A target bulk modulus among crystals of space group P4/mmm that contain lead

The target is a bulk modulus of 51.21 GPa, with a tolerance of 2.00 GPa. There are 9 crystals of space group P4/mmm that contain lead to choose from. Each bulk modulus comes from a PET-OMat-S calculation in UPET. Each candidate has a known formation energy from previous calculations. The table shows these values.

| candidate | formation energy (eV/atom) |
|---|---|
| GePb3S4 | -0.426 |
| Cs2GePbI6 | -1.032 |
| YSn2Pb | -0.389 |
| RbPbI2Br | -1.172 |
| Cu2PbPN | 0.480 |
| CdPbSe2 | -0.475 |
| AlPbAsSe | -0.158 |
| Sn3PbSe3S | -0.455 |
| Sn2Pb2TeSe2S | -0.427 |

Earlier results for crystals of space group P4/mmm that contain lead show a trend. Those with a higher formation energy mostly have a higher bulk modulus. This trend guides the choice of candidates.

The first candidate is AlPbAsSe. Its bulk modulus comes out as 55.95 GPa.

The value exceeds the target. The search moves to a lower formation energy. YSn2Pb has -0.389 eV/atom and gives 52.35 GPa.

The search is complete after two runs. This crystal meets the target.